This entry searches 12 crystals of three elements for one with a formation energy of -2.16 eV/atom, within 0.08 eV/atom. Candidates are calculated one by one with PBE in VASP 6.6.1.

Known mean nearest-neighbour distance, taken from earlier calculations, per candidate:

| candidate | structure | mean nearest-neighbour distance (Å) |
|---|---|---|
| VFeRu2 | Heusler | 2.5896 |
| InAgO2 | R3m | 2.1978 |
| AuSbSe2 | C2/m | 2.7779 |
| Al2InN3 | Immm | 2.0592 |
| CuAg2Sn | Heusler | 2.8653 |
| Nb2Pb2O7 | Fd-3m | 2.1038 |
| YSc2N3 | P-3m1 | 2.3110 |
| ZrRuN2 | P4/mmm | 2.2244 |
| TaMoN2 | C2/m | 2.1937 |
| Nb2SiC | P-6m2 | 2.3815 |
| VWO5 | Pmn2_1 | 1.7968 |
| Zr3TiN4 | I4/mmm | 2.2456 |

Earlier results for crystals of three elements show that a larger mean nearest-neighbour distance mostly goes with a higher formation energy. This guides the choice.

First candidate: CuAg2Sn, with 0.11 eV/atom. Too high. Next is a crystal with a smaller mean nearest-neighbour distance, Al2InN3 at 2.0592 Å. Result: -0.54 eV/atom. The result is above the target. VWO5 has a smaller mean nearest-neighbour distance (1.7968 Å) and is tried next. It gives -2.20 eV/atom. This is the crystal searched for. The search ends.